We have 9 crystals of two elements and want one with a shear modulus of 196 GPa, within 6 GPa. The shear modulus is calculated for one candidate at a time, with PBE+D4 using CP2K. Earlier calculations already give the volume per atom of each candidate, as listed in the table below.

| candidate | structure | volume per atom (Å³) |
|---|---|---|
| CuCl | wurtzite | 19.17 |
| ZnAu | CsCl type | 15.54 |
| CuSe | zinc blende | 20.31 |
| AlSb | zinc blende | 29.22 |
| SiC | R-3m | 10.85 |
| InN | rock salt | 12.88 |
| CdTe | zinc blende | 35.14 |
| LaSb | rock salt | 34.09 |
| SiC | wurtzite | 10.26 |

The choice is guided by earlier results for crystals of two elements. In these, a larger volume per atom mostly comes with a lower shear modulus.

1. The first candidate is SiC (R-3m), with a shear modulus of 171 GPa.
2. As the value falls short of the target, a crystal with a smaller volume per atom is chosen next. This is SiC (wurtzite), at 10.26 Å³, and the result is 195 GPa.

That is close enough to 196 GPa, and the search ends with this crystal.